Which of these 14 crystals of the CsCl type has a volume per atom of 17.18 Å³, give or take 0.60 Å³? We go through them one by one, computing the volume per atom with SevenNet-0 in SevenNet 0.13.0. Each candidate's mean atomic mass is already available, as listed here:

```json
[
  {"candidate": "TaMo", "mean atomic mass (u)": 138.4},
  {"candidate": "GaCo", "mean atomic mass (u)": 64.3},
  {"candidate": "FePt", "mean atomic mass (u)": 125.5},
  {"candidate": "TiNi", "mean atomic mass (u)": 53.3},
  {"candidate": "TiCo", "mean atomic mass (u)": 53.4},
  {"candidate": "InSn", "mean atomic mass (u)": 116.8},
  {"candidate": "ZnCu", "mean atomic mass (u)": 64.5},
  {"candidate": "YHg", "mean atomic mass (u)": 144.7},
  {"candidate": "VFe", "mean atomic mass (u)": 53.4},
  {"candidate": "PdRu", "mean atomic mass (u)": 103.7},
  {"candidate": "TiPd", "mean atomic mass (u)": 77.1},
  {"candidate": "HfOs", "mean atomic mass (u)": 184.4},
  {"candidate": "TiPt", "mean atomic mass (u)": 121.5},
  {"candidate": "MnCo", "mean atomic mass (u)": 56.9}
]
```

We lean on earlier results for crystals of the CsCl type here, which show that those with a higher mean atomic mass mostly also have a larger volume per atom.

Beginning with TiCo, we get a volume per atom of 13.21 Å³.

We're below the target, so we pick TiPd, whose mean atomic mass of 77.1 u is higher. That gives 16.09 Å³.

The value is too low. The next choice is therefore PdRu, which has a higher mean atomic mass of 103.7 u, and its result is 14.59 Å³.

The result for PdRu moved away from the target, against the rule of thumb, so the mean atomic mass isn't the whole story. Still, the search goes on. Since that is too low, FePt, with a higher mean atomic mass of 125.5 u, is next. Result: 14.34 Å³.

For FePt the rule of thumb fails, and the result drifts away from the target. So the mean atomic mass isn't everything, and we carry on. Since that is too low, YHg, with a higher mean atomic mass of 144.7 u, is next. Result: 26.05 Å³.

Following a straight line through the last two results lands at a mean atomic mass near 130.2 u. TaMo, at 138.4 u, is the nearest remaining match, and it gives 16.93 Å³.

That matches the target of 17.18 Å³, so this is the crystal the search was after.